**NaNO3 (R-3c): biaxial strain in the (0001) plane required for a target band gap**

The aim is the biaxial strain in the (0001) plane that brings the band gap of NaNO3 (R-3c) to 5.204 eV, within 0.004 eV. Calculations with HSE06@PBE in GPAW 26.7.0 answer this. Before the calculations, each structure was relaxed with PBEsol. Calculations are available only at -2.4, -1.2, 0, +1.2 and +2.4 %.

At +1.2 %, the first run yields 5.212 eV. The result is above the target. To find the direction, a second run is made at +2.4 %, which gives 5.219 eV. A linear estimate from the last two runs puts the target at about -0.2 %. The nearest setting available is 0 %, which gives 5.194 eV. No setting meets the tolerance. The target 5.204 eV lies between the results for the neighbouring settings 0 % and +1.2 %, and neither is close enough. The closest is +1.2 %, with 5.212 eV. Linear interpolation reaches the target at about +0.7 %.